# The density across crystals that contain selenium and a match to the target

Here is how I searched 11 crystals that contain selenium for a density of 4.616 g/cm³, to within 0.100 g/cm³. Each candidate was calculated separately with revPBE+D3(BJ) in GPAW 26.7.0. The mean atomic mass is already known for every candidate, and I list it below.

```
candidate         mean atomic mass (u)
Al4Se3S (P3m1)                   47.11
Hg2SeS (P-4m2)                  128.05
Ga4SeS3 (P3m1)                   56.76
In2SeS (P-6m2)                   85.17
SnSe2 (Pa-3)                     92.22
Al2SeS (P-6m2)                   41.25
GaInSe2 (R3m)                    85.62
Cd4SeS3 (P-43m)                  78.10
Be4SeS3 (P-43m)                  26.40
Ga2TeSe (R3m)                    86.50
SnSe2 (P6_3/mmc)                 92.22
```

From what we already know about crystals that contain selenium, a higher density usually comes with a higher mean atomic mass. That guided the next pick.

First up was SnSe2 (P6_3/mmc), at 6.419 g/cm³. The result exceeded the target, and a candidate with a lower mean atomic mass was chosen, Ga4SeS3 at 56.76 u. This gave 4.301 g/cm³. Too low. Next I took Cd4SeS3, whose mean atomic mass is higher (78.10 u), and got 5.088 g/cm³. After three runs, I have to stop the search without a match. Going by the results so far and the rule I used to pick candidates, the crystal we want should have a mean atomic mass between 56.76 u and 78.10 u, but none of the candidates I haven't tried yet falls in that range. The closest I got was Ga4SeS3's, at 4.301 g/cm³.